To find the biaxial strain in the (0001) plane at which the mean nearest-neighbour distance of CoNi2Si6 (P-3m1) comes to 2.311 Å (within 0.001 Å), I ran PET-OMat-S calculations in UPET 0.3.1. Keep in mind that calculations could only be done for -0.5, 0, +0.5 and +1 %.

A first run at 0 % yields 2.314 Å.
The value so far is too high. Since stretching a crystal usually moves its atoms apart, the next setting to try is −0.5 %, which gave 2.311 Å.
That is within tolerance of the target, so the search stops here.